At what biaxial strain in the (0001) plane does the mean nearest-neighbour distance of InAs (wurtzite) come to 2.634 Å, give or take 0.001 Å? This search answers the question with r2SCAN calculations run in VASP. Runs are available at -0.5, 0, +0.5 and +1 % and at no other settings.

A first calculation at 0 % returns 2.643 Å.
The value obtained so far is too high. Since stretching a crystal usually moves its atoms apart, the next run uses −0.5 %, which gives 2.635 Å.
The result is close enough to the target of 2.634 Å, and no further runs are needed.